Screening crystals with the half-Heusler structure that contain silicon by net spin moment per atom

Which of 9 crystals with the half-Heusler structure that contain silicon has a net spin moment per atom of 1.34 μB, within 0.04 μB? The net spin moment per atom is calculated one candidate at a time with PBE in GPAW. The following table gives the density of states near the Fermi level of every candidate. The values come from earlier calculations.

```
candidate  DOS within 0.2 eV of the Fermi level (states/eV per atom)
CoNiSi                                                         1.510
HfCoSi                                                         1.381
MnPtSi                                                         0.429
MnHgSi                                                         0.503
MnAuSi                                                         0.211
PdMoSi                                                         0.724
VPtSi                                                          0.810
MnAgSi                                                         0.238
VNiSi                                                          1.325
```

For crystals with the half-Heusler structure that contain silicon, a higher density of states near the Fermi level mostly goes with a smaller net spin moment per atom. The choice of candidate follows this.

PdMoSi is calculated first. The net spin moment per atom is 0.64 μB. The value is below the target, so we pick a lower density of states near the Fermi level. MnAuSi has 0.211 states/eV per atom and gives 1.33 μB. This crystal is the one that was looked for.